## Finding the biaxial strain in the (001) plane that gives CoSi (P2_13) the wanted volume per atom

At which biaxial strain in the (001) plane does the volume per atom of CoSi (P2_13) reach 9.97 Å³, within 0.03 Å³? We answer this with calculations using PET-OMat-S+D3(BJ) in UPET. Only the settings -4.5, -3, -1.5 and 0 % can be used for the runs, so we have to pick from this list.

For a start, we try 0 %, which gives 10.49 Å³. The value so far is too high. Since stretching a crystal usually gives it more volume, the next run uses -3 %, and it gives 10.12 Å³. With a straight line through the two latest results, we expect the target near -4.2 %. The nearest setting we have is -4.5 %, and there we get 9.97 Å³. This result is within the tolerance, and we are done after three runs.